At which share of Te replaced by Sb does the lattice parameter a of Zn3HgTe4 (Amm2) reach 4.26 Å, within 0.01 Å? Calculations with LDA in CP2K 2026.2 answer this. Runs can only be done at 0, 6.25, 12.5 and 25 %. Nothing in between is available.

We start at 12.5 % and obtain 4.29 Å.

Too high so far, and one run alone gives no direction. At 25 %, the second run yields 4.24 Å.

No available setting meets the tolerance. The neighbours 12.5 % and 25 % bracket 4.26 Å, and of these 25 % comes closest at 4.24 Å. Linear interpolation puts the target near 20.0 %.